## How to search crystals of space group I-42m that contain tellurium for a target density of states near the Fermi level

Our goal is a crystal with a density of states near the Fermi level of 0.28 states/eV per atom, within 0.02 states/eV per atom, chosen from 11 crystals of space group I-42m that contain tellurium. The calculations use PBEsol in GPAW, and we run them for one candidate at a time.

We already know the mean atomic mass of every candidate. It is shown in the table below.

<table>
<tr><th>candidate</th><th>mean atomic mass (u)</th></tr>
<tr><td>FeAg2GeTe4</td><td>106.83</td></tr>
<tr><td>Cu3SbTe4</td><td>102.85</td></tr>
<tr><td>ZrTl2NiTe4</td><td>133.63</td></tr>
<tr><td>Mn2GaAgTe4</td><td>99.73</td></tr>
<tr><td>InFe2AgTe4</td><td>105.60</td></tr>
<tr><td>GaCu2AgTe4</td><td>101.89</td></tr>
<tr><td>MnCu2SnTe4</td><td>101.39</td></tr>
<tr><td>Tl2NiSnTe4</td><td>137.07</td></tr>
<tr><td>MnAg2GeTe4</td><td>106.71</td></tr>
<tr><td>Tl2NiPbTe4</td><td>148.13</td></tr>
<tr><td>NiAg2GeTe4</td><td>107.18</td></tr>
</table>

Earlier calculations on crystals of space group I-42m that contain tellurium show a trend that guides our choice: crystals of this kind with a higher mean atomic mass mostly have a higher density of states near the Fermi level.

First we take Tl2NiSnTe4, for which the density of states near the Fermi level is 0.81 states/eV per atom.

The result is above the target. Moving to a lower mean atomic mass leads to GaCu2AgTe4, whose mean atomic mass is 101.89 u. The calculation gives 0.60 states/eV per atom.

To bring the value down, a crystal with a lower mean atomic mass is needed. Mn2GaAgTe4, with a mean atomic mass of 99.73 u, gives 0.17 states/eV per atom.

Since the value is too low, a crystal with a higher mean atomic mass is chosen next. This is MnCu2SnTe4, with 101.39 u, and it gives 0.28 states/eV per atom.

That is within the tolerance, which means we have found the crystal we wanted.